Here, 9 chlorine-doped crystals are candidates for a change in volume per atom of 1.481 %, with a tolerance of 0.100 %. Their changes in volume per atom are calculated singly with PET-OMat-S, run in UPET, until one fits.

Previous calculations have established the distance to the site's neighbours of all the candidates, which are summarised in the table below.

```
candidate   crystal structure                      defect  mean distance to neighbours (Å)
Sn2SeS3                  Imm2  Cl-doped, cell of 24 atoms                             2.82
AgSnSe2                  R-3m  Cl-doped, cell of 28 atoms                             2.98
Sc2O3                    C2/m  Cl-doped, cell of 30 atoms                             2.52
CdAs2                  I4_122  Cl-doped, cell of 24 atoms                             3.06
Zn2Cd2HgS5                R3m  Cl-doped, cell of 30 atoms                             2.87
Cu2S                 I4_1/amd  Cl-doped, cell of 24 atoms                             2.43
LiTiO2                   R-3m  Cl-doped, cell of 28 atoms                             2.31
CaCO3                    R-3c  Cl-doped, cell of 40 atoms                             2.19
TiSiO4                     P2  Cl-doped, cell of 36 atoms                             2.37
```

Earlier results for chlorine-doped crystals show that those with a larger distance to the site's neighbours mostly have a smaller change in volume per atom, and this guides the choice among the candidates.

1. For Cl-doped LiTiO2, the first crystal examined, the result is 4.641 %.
2. The result exceeds the target, and the search turns to a larger distance to the site's neighbours. The choice is Cl-doped CdAs2, at 3.06 Å, which yields 0.148 %.
3. Linear estimation gives a distance to the site's neighbours of about 2.84 Å for the target. Among the candidates left, Cl-doped Sn2SeS3 lies nearest at 2.82 Å, and its result is 1.368 %.
4. Since the value is too low, the next candidate should have a smaller distance to the site's neighbours. Cl-doped Sc2O3, with 2.52 Å, gives 2.569 %.

No crystal emerged from this search. According to the results and the rule that steered it, the crystal in question ought to have a distance to the site's neighbours of between 2.52 Å and 2.82 Å, but none of the candidates still untried lies there. The nearest value, 1.368 %, belonged to Cl-doped Sn2SeS3.